Calculations with r2SCAN in VASP are used to find which of 12 crystals that contain tin has a minimum direct gap of 3.3 eV. Candidates are taken one by one, and a deviation of up to 0.2 eV is accepted. Relaxation of the structures was done earlier, using PBEsol. For each candidate, the mean atomic mass is already available:

| candidate | structure | mean atomic mass (u) |
|---|---|---|
| Ti2SnPbO6 | Fm-3m | 52 |
| HfSnSe2S2 | Cm | 87 |
| Si3Ge3SnC | Pmm2 | 54 |
| ZnSnAs2 | I-42d | 83 |
| ZrTiSnPbO6 | Imm2 | 56 |
| Ba2TiSnO6 | Pmm2 | 54 |
| CsRbSnF6 | P3m1 | 50 |
| MgZnSn2O6 | R3 | 42 |
| LiAlSn2O6 | R3 | 37 |
| SnSiO4 | P6_3mc | 35 |
| BaSnF6 | R-3 | 46 |
| HfSn3O8 | Pmmm | 55 |

For crystals that contain tin, earlier results show that the minimum direct gap is mostly smaller where the mean atomic mass is higher. This helps in choosing which candidate to try.

1. The first candidate is SnSiO4. Its minimum direct gap comes out as 3.7 eV.
2. The result is above the target. A crystal with a higher mean atomic mass is next, LiAlSn2O6 at 37 u, and it gives 3.3 eV.

This is the crystal the search was aiming for.